The question here is which of 13 crystals of space group P3m1 has a minimum direct gap of 1.07 eV, within 0.10 eV. The minimum direct gap is calculated with PBEsol in CP2K 2026.2, for one candidate at a time. It should be said that the structures were not relaxed in these calculations but had been relaxed beforehand with r2SCAN.

Each candidate's mean atomic mass is known beforehand, as the following table shows.

\begin{tabular}{lr}
\hline
candidate & mean atomic mass (u) \\
\hline
MgCdSe2 & 73.7 \\
TiSiC2 & 25.0 \\
ZrZnN2 & 46.2 \\
AlGa4InN6 & 42.1 \\
Si7SnC8 & 25.7 \\
Si7GeC8 & 22.8 \\
HfSi3O8 & 32.6 \\
Ti2Si3C5 & 24.0 \\
ZnHgS2 & 82.5 \\
ZrCdN2 & 57.9 \\
ZrSi3O8 & 25.3 \\
HfSi3C4 & 38.8 \\
ZrHfSiO6 & 43.8 \\
\hline
\end{tabular}

Earlier results for crystals of space group P3m1 show that those with a higher mean atomic mass mostly have a smaller minimum direct gap. This guides the choice among the candidates.

The search starts with ZrCdN2, and the result is 1.24 eV. To bring the result down, a crystal with a higher mean atomic mass is chosen, namely MgCdSe2 at 73.7 u, and it yields 1.07 eV. That agrees with 1.07 eV within the tolerance, so this crystal is the one we were looking for.